# Search among crystals of space group Pnma for a target mean nearest-neighbour distance

Target: mean nearest-neighbour distance of 2.58 Å (tolerance 0.03 Å). Candidates: 9 crystals of space group Pnma. Method: PBEsol, the unnamed code, one candidate per run. The following table lists the known mean atomic mass of each candidate.

```
candidate	mean atomic mass (u)
In2Se3	93
NiGe	66
ScAlO3	24
VO2	28
In2O3	56
NiSn	89
NiSi	43
MnP	43
AgSbS	87
```

In earlier results for crystals of space group Pnma, mean atomic mass and mean nearest-neighbour distance mostly rise together: a higher mean atomic mass means a larger mean nearest-neighbour distance. This informs which candidate is tried. For In2O3, the first candidate, the calculation gives 2.13 Å. Below target. A candidate with a higher mean atomic mass is taken: In2Se3, mean atomic mass = 93 u, giving 2.59 Å. The result matches 2.58 Å, so this crystal is the one sought. The search ends after two runs.